### Lattice parameter c of ZrTi4N5 (Immm) as a function of pressure

The question considered here is at which pressure the lattice parameter c of ZrTi4N5 (Immm) reaches 15.1127 Å, to within 0.0050 Å. It is answered by calculations with PBEsol in Quantum ESPRESSO. The available settings are restricted to 0, 1.5, 3 and 6 GPa, and no intermediate values can be computed.

The first run, at 0 GPa, gives 15.1644 Å.
The next run uses 1.5 GPa and gives 15.1388 Å. This setting was chosen because the value so far was too high, and pressure usually shortens the lattice parameters.
According to a straight line through the last two points, the target lies at about 3.0 GPa. Of the available settings, 3 GPa is nearest. It yields 15.1137 Å.
The deviation from the target is within the tolerance, and the search ends here.